We have 10 films with (0001) faces, and we want to find one with an electron affinity of 4.467 eV, within 0.080 eV. The electron affinity is calculated with HSE06@PBE in GPAW, one candidate at a time. Before these calculations, the crystal structures had been relaxed with PBE. Earlier calculations give us the band gap of every candidate. These values are collected in the following table.

```
candidate         crystal structure                     film  band gap (eV)
SrZnCdP2(0001)                    –  15 Å, Zn at the surface            1.2
SrCdPbP2(0001)                    –  15 Å, Pb at the surface            0.8
In2S3(0001)                    R-3c                    6.0 Å            2.1
Ge3N4(0001)                       –    8 Å, N at the surface            1.9
Rh2S3(0001)                       –   8 Å, Rh at the surface            0.6
SiO2(0001)                   P3_121                   11.0 Å            5.5
Te(0001)                     P3_121                    6.0 Å            0.7
MgSiO3(0001)                    R-3                    9.1 Å            5.6
Si2SO3(0001)                      –    7 Å, S at the surface            4.0
Si15Sb2N18(0001)                  –   7 Å, Sb at the surface            2.2
```

When we choose among the candidates, a pattern from earlier results helps. In films with (0001) faces, those with a larger band gap mostly have a smaller electron affinity.

To begin, we calculate Ge3N4(0001) and obtain an electron affinity of 4.920 eV. To bring the value down, a crystal with a larger band gap is needed. Si15Sb2N18(0001), with a band gap of 2.2 eV, gives 3.463 eV. If we draw a straight line through the last two results, it reaches the target at a band gap of roughly 2.0 eV. The closest remaining candidate is In2S3(0001) (2.1 eV), which gives 4.421 eV. This falls within the tolerance, so the search is complete after three runs, and this crystal is our answer.